**On the biaxial strain in the (001) plane at which Ga2O3 (C2/m) attains a set band gap**

Target: a band gap of 2.400 eV for Ga2O3 (C2/m), within 0.010 eV, reached by adjusting the biaxial strain in the (001) plane. Each run is a PBEsol calculation in VASP. Runs can be performed at the following settings only: -2.4, -1.6, -0.8 and 0 %.

The search begins at 0 %, which gives 2.207 eV. An extreme setting was used first and produced a result below the target. Only one side of the range is left to search. -0.8 % gave 2.281 eV. The last two runs, joined by a straight line, point to about -2.09 %. At -2.4 %, the nearest available, 2.407 eV is obtained. The target of 2.400 eV is met within the tolerance. The search is complete after three runs.